# Search among films with (100) faces for a given band gap

Aim: to find which of 10 films with (100) faces has a band gap of 5.3 eV, within 0.2 eV. The band gap is calculated with r2SCAN in the unnamed plane-wave code, one candidate at a time.

For each candidate, the mean nearest-neighbour distance is already available from previous calculations, as follows.

| candidate | crystal structure | film | mean nearest-neighbour distance (Å) |
|---|---|---|---|
| Sr2HfSnO6(100) | I4/m | 11.5 Å | 2.1177 |
| In2Bi2TeS3(100) | – | 12 Å, Te at the surface | 2.6625 |
| BaCdPF(100) | P4/nmm | 6.6 Å | 2.5552 |
| Al2O3(100) | C2/m | 5.8 Å | 1.7819 |
| ZrHfO4(100) | P2_1 | 5.1 Å | 1.9988 |
| AgAu2Pt3(100) | C2 | 9.3 Å | 2.7603 |
| Zn4BeTe2Se3(100) | Imm2 | 4.0 Å | 2.3659 |
| Ag2HgSiTe4(100) | I-42m | 6.3 Å | 2.5713 |
| AlCu3Pt4(100) | I4/mmm | 7.9 Å | 2.5659 |
| Cu2Rh3Ir(100) | – | 13 Å, Cu at the surface | 2.6165 |

The choice is guided by earlier results for films with (100) faces: in most of them, a larger mean nearest-neighbour distance is accompanied by a smaller band gap.

The search starts with Ag2HgSiTe4(100), which gives 1.2 eV. Below target. Next: Al2O3(100), smaller mean nearest-neighbour distance (1.7819 Å). Result: 5.2 eV. This crystal meets the target of 5.3 eV, which concludes the search after two runs.